The question is which of 11 crystals that contain lanthanum has a band gap of 2.98 eV, within 0.20 eV. The band gap is calculated with r2SCAN in VASP 6.6.1, one candidate at a time. Before these calculations, the geometries were relaxed with PBEsol. The table gives the known mean atomic mass of every candidate.

<table>
<tr><th>candidate</th><th>structure</th><th>mean atomic mass (u)</th></tr>
<tr><td>KLaHfSnO6</td><td>F-43m</td><td>57.12</td></tr>
<tr><td>LaLu2YO6</td><td>Pmn2_1</td><td>67.38</td></tr>
<tr><td>LaYScAlO6</td><td>R3</td><td>39.57</td></tr>
<tr><td>LaZnSb2</td><td>P4/nmm</td><td>111.95</td></tr>
<tr><td>Ba2LaVO6</td><td>C2/m</td><td>56.05</td></tr>
<tr><td>La2TiBiO6</td><td>P4/mmm</td><td>63.07</td></tr>
<tr><td>La2ScInO6</td><td>Fm-3m</td><td>53.36</td></tr>
<tr><td>SrLa3As3S</td><td>P-6m2</td><td>95.15</td></tr>
<tr><td>La2AlFeO6</td><td>P4/mmm</td><td>45.66</td></tr>
<tr><td>LaInN2</td><td>P4/mmm</td><td>70.44</td></tr>
<tr><td>LaAuBiSb</td><td>Pmm2</td><td>166.66</td></tr>
</table>

Earlier results for crystals that contain lanthanum show that those with a higher mean atomic mass mostly have a smaller band gap, and this guides the choice of candidates.

1. For LaYScAlO6, the first candidate, the result is 5.16 eV.
2. Since the result exceeds the target, the next choice is LaInN2, whose mean atomic mass of 70.44 u is higher. It yields 0.00 eV.
3. A linear estimate from the last two results places the target near a mean atomic mass of 52.61 u. The closest remaining candidate is La2ScInO6 (53.36 u), which yields 2.96 eV.

The search therefore ends here, with this crystal as the one sought.